# Searching films with (100) faces that contain tungsten for a specified surface energy

The aim is to identify, among 11 films with (100) faces that contain tungsten, a crystal whose surface energy is 2.890 J/m² within 0.090 J/m². Candidates are calculated sequentially with PBEsol, using VASP. For each candidate, the mean nearest-neighbour distance from earlier calculations is given in the following table.

| candidate | crystal structure | film | mean nearest-neighbour distance (Å) |
|---|---|---|---|
| VWSi4(100) | Cmmm | 11.2 Å | 2.52 |
| Nb2WMo2(100) | C2/m | 6.5 Å | 2.63 |
| HfWO4(100) | P4/nmm | 3.5 Å | 1.98 |
| W4Mo(100) | C2/m | 6.4 Å | 2.61 |
| WO2(100) | rutile | 9.9 Å | 1.94 |
| TiW(100) | Cmmm | 6.3 Å | 2.62 |
| WP2(100) | C2/m | 7.4 Å | 2.41 |
| TiW3(100) | C2/m | 13.4 Å | 2.68 |
| RhW(100) | Pmma | 11.0 Å | 2.64 |
| RuWO4(100) | Cmmm | 10.1 Å | 1.92 |
| WMo(100) | Cmmm | 6.3 Å | 2.59 |

Earlier results show that for films with (100) faces that contain tungsten the surface energy is mostly higher when the mean nearest-neighbour distance is larger. The choice of candidates follows this trend.

1. WP2(100) is calculated first. Its surface energy is 1.808 J/m².
2. As the result lies below the target, RhW(100) is chosen next for its larger mean nearest-neighbour distance of 2.64 Å. It yields 2.845 J/m².

With this result the target of 2.890 J/m² is met within the tolerance, and the search among the crystals ends here.